Problem: find the share of In replaced by Al for which the volume per atom of YIn3N4 (R-3m) equals 10.0 Å³ within a tolerance of 0.2 Å³. Calculations use PET-OMAD-S+D3(BJ) in UPET. Consider only 0, 33.3, 50, 83.3 and 100 %, since runs at any other setting are not possible here.

Start with 33.3 %. The result is 11.7 Å³. Since the value is too high and one run does not fix the direction, a second point is taken at 50 %. It gives 11.1 Å³. A straight line through the last two runs reaches the target at about 81 %. The nearest available setting is 83.3 %, which gives 10.1 Å³. This lies within the tolerance, and the search ends.